This search looked for a band gap of 2.98 eV, within 0.20 eV, among 13 crystals that contain lanthanum. The band gap was computed candidate by candidate with PBE+D3 in CP2K 2026.2. Structure relaxation had been done earlier with PBEsol.

For all candidates, the mean atomic mass was known beforehand:

| candidate | mean atomic mass (u) |
|---|---|
| LaO (rock salt) | 77.45 |
| KLaSn2O6 (P4/mmm) | 51.14 |
| La4AlGa3O12 (R-3) | 49.19 |
| LaCu2 (P6/mmm) | 88.67 |
| K2La2SiC3O12 (Pm) | 30.61 |
| LaBiSe2O (P4/nmm) | 104.37 |
| LaCuSn (P6_3/mmc) | 107.06 |
| LaAlO3 (Imma) | 42.78 |
| KLaCd2O4 (P4/mmm) | 58.35 |
| LaLuB6C6 (R3m) | 32.20 |
| La4Al3GaO12 (R-3) | 44.91 |
| LaAgO2 (R-3m) | 69.69 |
| LaAl2BiO6 (R3) | 49.78 |

For crystals that contain lanthanum, earlier results indicated that the band gap was mostly smaller when the mean atomic mass was higher. Candidates were picked on that basis. The search began with LaAlO3, which gave 3.72 eV. Above target, so the search moved to a higher mean atomic mass: KLaSn2O6 (51.14 u) gave 1.29 eV. A straight line through the last two results put the target at a mean atomic mass of about 45.33 u. Of the remaining candidates, La4Al3GaO12 came nearest (44.91 u) and gave 4.20 eV. A linear estimate from the last two results placed the target near a mean atomic mass of 47.52 u. The closest candidate left was La4AlGa3O12, at 49.19 u, which gave 4.18 eV. Too high. A higher mean atomic mass was sought, and LaAl2BiO6, at 49.78 u, gave 3.01 eV. With this result inside the tolerance, the crystal was identified and no further candidates were examined. The search used five runs.